**Which strain along [010] under uniaxial stress gives TiO2 (Pbcn) the wanted volume per atom**

At which strain along [010] under uniaxial stress does the volume per atom of TiO2 (Pbcn) reach 10.303 Å³, within 0.006 Å³? We answer this with PET-MAD-S 1.6 calculations in UPET. The available runs cover -1, 0, +1 and +2 % and no other settings.

The search begins at -1 %, with a result of 10.181 Å³.

The current result is too low, and stretching a crystal usually gives it more volume. The next run therefore uses +1 % and yields 10.261 Å³.

A linear estimate from the last two runs puts the target near +2.1 %. We run at +2 %, the closest available setting, and obtain 10.302 Å³.

The target of 10.303 Å³ is met within the tolerance, so no further run is needed.

All runs described above appear in the table below, in the order in which they ran.

```
strain (%)  volume per atom (Å³)
-1                        10.181
1                         10.261
2                         10.302
```